Calculations with PBEsol in the unnamed plane-wave code serve to locate the pressure at which ZnCu (CsCl type) reaches a density of 9.026 g/cm³, within 0.040 g/cm³. Only the settings 0, 4, 8 and 12 GPa were available for the runs.

The search begins at 12 GPa, with a result of 9.354 g/cm³. With the value too high, the choice of the next setting follows from the fact that pressure raises the density. It is 8 GPa, with a result of 9.152 g/cm³. Drawing a straight line through the last two results puts the target at about 5.5 GPa. Of the available settings, 4 GPa is nearest, and it gives 8.932 g/cm³. No available setting reaches the target of 9.026 g/cm³ within the tolerance. It lies between the results for the neighbouring settings 4 GPa and 8 GPa, but neither comes close enough. The closest is 4 GPa, with 8.932 g/cm³, and a straight line between the two results reaches 9.026 g/cm³ at about 5.7 GPa.